# Matching a required formation energy within a set of crystals of space group I-42m

Calculations with LDA in GPAW 26.7.0 were run one candidate at a time to find which of 12 crystals of space group I-42m gives a formation energy of -0.507 eV/atom within 0.030 eV/atom. From earlier calculations, the mean nearest-neighbour distance was available for every candidate:

| candidate | mean nearest-neighbour distance (Å) |
|---|---|
| Ga4As3P | 2.39 |
| GaTlCu2S4 | 2.29 |
| ZnCu2SiTe4 | 2.52 |
| In4AsP3 | 2.53 |
| Al3InP4 | 2.37 |
| Mg2AlAgSe4 | 2.45 |
| NaAg2SbS4 | 2.43 |
| ZnCu2SiSe4 | 2.33 |
| LaLuAl2O6 | 1.97 |
| ZnCu2SiS4 | 2.19 |
| Zn2AlAgSe4 | 2.41 |
| Cu2ZnSnSe4 | 2.39 |

Among crystals of space group I-42m, earlier data showed mean nearest-neighbour distance and formation energy mostly rising together: a larger mean nearest-neighbour distance usually meant a higher formation energy. Candidates were picked accordingly.

The search started with Cu2ZnSnSe4, which gave -0.363 eV/atom. To bring the value down, a smaller mean nearest-neighbour distance was needed. Al3InP4, at 2.37 Å, was calculated and returned -0.515 eV/atom. This crystal matched the requirement, and the search ended after two runs.